Picking out one of the crystals that contain thallium by its band gap

Here 11 crystals that contain thallium are screened for a band gap of 0.64 eV, with a tolerance of 0.08 eV, by calculating one candidate after the other with LDA in GPAW 26.7.0. Below are the candidates together with their mean atomic mass, which is known already.

| candidate | mean atomic mass (u) |
|---|---|
| Tl2SnBiAsS6 (P3) | 91.2 |
| Cs2TlBiF6 (Fm-3m) | 79.3 |
| TlBiSe2 (R-3m) | 142.8 |
| TlCuSe2 (I-42d) | 106.5 |
| CsTlI3 (cubic perovskite) | 143.6 |
| KTlTeCl6 (R-3m) | 64.9 |
| Al2TlP3 (I-4m2) | 58.5 |
| TlBiTeSe (R3m) | 155.0 |
| Y2TlAg (Heusler) | 122.5 |
| TlBr (CsCl type) | 142.1 |
| TlPb (R-3m) | 205.8 |

Since earlier results for crystals that contain thallium show that a higher mean atomic mass mostly comes with a smaller band gap, that relation is used to decide which candidate to try.

Starting with TlBiSe2, the calculation gives 0.00 eV. The value falls short, so the next choice is TlCuSe2, whose mean atomic mass of 106.5 u is lower. Its result is 0.00 eV. Being too low, this calls for a candidate with a mean atomic mass that is lower. Cs2TlBiF6, at 79.3 u, gives 2.29 eV. From a straight line through the last two points, the target should lie at a mean atomic mass of around 98.9 u. Tl2SnBiAsS6, at 91.2 u, is the closest of those left and gives 0.64 eV. That matches the target of 0.64 eV, and the search ends after four runs.